Target: a mean nearest-neighbour distance of 2.53 Å, within 0.03 Å. Candidates: 12 crystals that contain boron. Method: LDA in VASP, one candidate per run. The candidates and their known mean atomic masses:

```
candidate	structure	mean atomic mass (u)
BAs	P6_3/mmc	43
YScB2N4	P2/m	26
Al3BSb4	P-4m2	72
B3P2N	Cmcm	18
AlBP2	R3m	25
AlB2N3	I-4m2	15
AlB2Sb3	P3m1	69
MnRu3B2C2	P-6m2	50
Al3BP4	R3m	27
BN	R3m	12
Ru2BC	R-3m	56
B4AsN3	P-6m2	20
```

Among crystals that contain boron, a higher mean atomic mass has mostly gone with a larger mean nearest-neighbour distance in earlier results. The search uses this as a guide.

The search starts with AlB2N3, which gives 1.64 Å. The value is too low. The candidate Al3BSb4 has a higher mean atomic mass, 72 u, and its result is 2.53 Å. The crystal meets the criterion, so no further candidate is needed. Total: two runs.